This workflow searches for the pressure that brings the lattice parameter a of LaRh3 (R-3m) to 5.231 Å (tolerance 0.006 Å). Each run is a PBEsol calculation in VASP. Calculations can be carried out only at 0, 3, 6, 9 and 12 GPa, so any answer is restricted to these settings.

At 0 GPa, the initial run yields 5.274 Å.

At this point the result is too high. It is known that pressure usually shortens the lattice parameters, so the search moves to 6 GPa, obtaining 5.216 Å.

The target is enclosed by the results at 0 GPa and 6 GPa. An intermediate setting, 3 GPa, returns 5.244 Å.

As the neighbouring settings 3 GPa and 6 GPa bracket 5.231 Å but both miss the tolerance, the search closes without a result. The nearest value is 5.244 Å, obtained at 3 GPa, and a straight line between the two results meets the target at approximately 4.4 GPa.